We search 12 crystals that contain boron for a Grüneisen parameter of 0.65, within 0.04. The calculations use PBEsol in VASP. One candidate is done at a time. Earlier calculations give the shear modulus of each candidate:

| candidate | shear modulus (GPa) |
|---|---|
| GaB2Sb3 (P3m1) | 44.8 |
| B3P2N (Imm2) | 190.1 |
| Hf2TiB6 (R-3m) | 255.3 |
| Y3ScB8 (P6/mmm) | 165.7 |
| Mn2B (I4/mcm) | 191.6 |
| LaNi2B2C (I4/mmm) | 70.6 |
| NiW2B2 (Immm) | 208.2 |
| Ni2B (I4/mcm) | 112.5 |
| Ti3AlB (Pm-3m) | 104.6 |
| AlB2SbP2 (P3m1) | 72.7 |
| CrB (Cmcm) | 235.3 |
| GaBO3 (R-3c) | 107.2 |

Earlier results for crystals that contain boron show a trend. Those with a higher shear modulus mostly have a larger Grüneisen parameter. This guides the choice. For Hf2TiB6, the first candidate, the calculation gives 1.34. The result is above the target. So the next pick is Y3ScB8, with a lower shear modulus of 165.7 GPa. It gives 1.23. Since the result is too high, the next candidate has a lower shear modulus. This is LaNi2B2C, with 70.6 GPa. Its result: 1.46. With LaNi2B2C the result got worse, not better. So the shear modulus is not the whole story. The search continues. Since the result is too high, the next candidate has a lower shear modulus. This is GaB2Sb3, with 44.8 GPa. Its result: 0.68. This is the crystal that was sought.